For SrCu2O3 (Cmmm) we search for the share of O replaced by F that gives a lattice parameter c of 3.4526 Å within 0.0020 Å. Each run is a PBEsol calculation in the unnamed plane-wave code. Runs are possible only at 0, 5.56, 8.33 and 16.67 %.

At 5.56 % the result is 3.4790 Å. Above target. To learn which way the value moves, we run at 16.67 % as well and obtain 3.4516 Å. That is within the tolerance, so the search ends here.